The task is to find, among 11 films with (11-20) faces, one with a surface energy within 0.10 J/m² of 1.26 J/m². Each candidate requires a separate r2SCAN calculation in VASP. Known mean nearest-neighbour distance of the candidates (earlier calculations):

| candidate | crystal structure | film | mean nearest-neighbour distance (Å) |
|---|---|---|---|
| In3AsP2(11-20) | P3m1 | 6.3 Å | 2.55 |
| Sn2TeSe(11-20) | R-3m | 6.5 Å | 2.95 |
| GdInN2(11-20) | R-3m | 3.5 Å | 2.14 |
| Cd2TeS(11-20) | R3m | 4.4 Å | 2.55 |
| ZnHgTeSe(11-20) | R3m | 6.4 Å | 2.55 |
| MgCdSe2(11-20) | R-3m | 5.9 Å | 2.70 |
| ZnPbS2(11-20) | R3m | 5.8 Å | 2.40 |
| Zr2CN(11-20) | R-3m | 8.2 Å | 2.21 |
| KCrS2(11-20) | R-3m | 3.6 Å | 2.52 |
| LuB2(11-20) | P6/mmm | 9.6 Å | 2.04 |
| GaInN2(11-20) | R-3m | 9.4 Å | 2.03 |

Rule from earlier results, limited to films with (11-20) faces: a larger mean nearest-neighbour distance mostly goes with a lower surface energy. This rule guides the choice. The first run, on ZnHgTeSe(11-20), yields 0.17 J/m². The value is below the target, which calls for a smaller mean nearest-neighbour distance. Zr2CN(11-20), at 2.21 Å, gives 3.13 J/m². A linear estimate gives about 2.42 Å for the mean nearest-neighbour distance required. Among the candidates not yet calculated, ZnPbS2(11-20) is closest at 2.40 Å. Its result is 0.36 J/m². No untried candidate has a mean nearest-neighbour distance in the interval from 2.21 Å to 2.40 Å, which is where the results and the search rule put the wanted crystal. The search therefore stops here, after three runs. Of the crystals computed, ZnPbS2(11-20) came closest, with 0.36 J/m².